We look for the biaxial strain in the (001) plane that brings the strain normal to the plane of Li2CdSiO4 (C2/m) to -0.6 % (tolerance 0.1 %), calculating with PET-OMAD-S in UPET. Settings available for runs: -2.4, -1.2, +1.2 and +2.4 %. Intermediate values are not covered.

The search begins at -2.4 %, with a result of 1.2 %. A crystal that is stretched in a plane usually gets thinner across it. With the value so far too high, the search continues at +1.2 %, which yields -0.6 %. With this result inside the tolerance, the search is complete.